## Screening crystals that contain indium for a target band gap

Goal: find which of 15 crystals that contain indium has a band gap of 2.874 eV, within 0.100 eV. We calculate the band gap one candidate at a time with r2SCAN in VASP. Before these calculations, another method, PBEsol, relaxes the crystal structures. Each candidate comes with a known mean atomic mass, as follows:

```
candidate      structure  mean atomic mass (u)
InTlP2            P4/mmm                  95.3
Y2Sc2InN5            R3m                  45.3
YAl2InO6              Cm                  35.4
La2ScInO6          Fm-3m                  53.4
ScGa2InO6          P-3m1                  39.5
Al2In2Se3S3           C2                  61.7
RbInH8N4            P4/n                  18.9
InBi         zinc blende                 161.9
In3AsP2             P3m1                  80.2
Ga3InAs4           P-43m                  78.0
YSc2InN4            P2/m                  43.7
InBPN                R3m                  42.7
ScGaInN3              Cm                  45.3
InB5As6               Pm                  51.5
GaInHgSe4           Aem2                 100.1
```

Earlier results for crystals that contain indium show that those with a higher mean atomic mass mostly have a smaller band gap. This guides the choice of candidates.

1. First candidate: YSc2InN4. Its band gap comes out at 1.194 eV.
2. Below target, so a lower mean atomic mass is next: RbInH8N4 (18.9 u) gives 2.937 eV.

That settles it. This crystal is the one sought, found after two runs.